Matching a target mean nearest-neighbour distance across crystals that contain nickel

Among 14 crystals that contain nickel, we look for one with a mean nearest-neighbour distance of 2.457 Å within 0.010 Å. PBEsol calculations in VASP 6.6.1 handle one candidate after the other.

Each candidate comes with a known mean atomic mass, listed below.

| candidate | mean atomic mass (u) |
|---|---|
| Co2NiPt12 (I4/m) | 167.8 |
| CaLiNiP2 (I-4m2) | 33.5 |
| Ta3Ni2Si (Fd-3m) | 114.7 |
| VNiAs2 (Pmn2_1) | 64.9 |
| Co3NiSi3Ge (Pm) | 49.0 |
| MnNi6Pt (Pmm2) | 75.3 |
| Ba2Ni5Ge4 (C2/m) | 78.1 |
| Ti2NiSi (I-4m2) | 45.6 |
| V3NiSi4 (R3) | 40.5 |
| NiIr (P-3m1) | 125.5 |
| Al2Co3Ni (Amm2) | 48.2 |
| Fe8Co4Ni3Pd (Pmm2) | 60.3 |
| BaSrNiAsO6 (P4/nmm) | 45.5 |
| ZrHf2Al3Ni3 (Amm2) | 78.4 |

The search draws on a trend from earlier results: crystals that contain nickel with a higher mean atomic mass mostly have a larger mean nearest-neighbour distance.

1. The first candidate is Co2NiPt12, with a mean nearest-neighbour distance of 2.688 Å.
2. Too high, so we choose Ta3Ni2Si, whose mean atomic mass is lower at 114.7 u. Its result is 2.520 Å.
3. The result exceeds the target. We pick ZrHf2Al3Ni3, with a lower mean atomic mass of 78.4 u, and obtain 2.542 Å.
4. With ZrHf2Al3Ni3, the value moves away from the target, which shows that the mean atomic mass is not the only factor at work. Since the value is too high, we move to a lower mean atomic mass and calculate Fe8Co4Ni3Pd (60.3 u), which yields 2.457 Å.

This crystal meets the target, and the search ends.